At what biaxial strain in the (001) plane does Fe4Ni3 (Immm) arrive at a mean nearest-neighbour distance of 2.42 Å, give or take 0.01 Å? The search below answers this with PBEsol calculations in VASP. Runs are available at -3.6, -2.4, -1.2 and 0 % and at no other settings.

Starting at 0 %, the calculation returns 2.47 Å. So far the result is too high. Physics offers a guide here: stretching a crystal usually moves its atoms apart. Following that hint, the next run uses -2.4 % and yields 2.42 Å. This result is close enough to the target of 2.42 Å, and the search stops.